Using PBEsol in VASP, we look for the strain along [001] under uniaxial stress that brings the density of Y2ScIn3N6 (C2) to 6.931 g/cm³, allowing a tolerance of 0.004 g/cm³. Calculations are available only at the following settings: 0, +0.8, +1.6 and +2.4 %.

Starting at 0 %, the result is 6.959 g/cm³.

The current value is too high, and the physics offers a clear guide here: stretching a crystal usually lowers its density. Following this, the search turns to +1.6 %, where the value is 6.899 g/cm³.

A straight line through the last two runs reaches the target at about +0.75 %. The nearest available setting is +0.8 %, which gives 6.929 g/cm³.

The value falls within the tolerance, and the search stops here, having used three runs.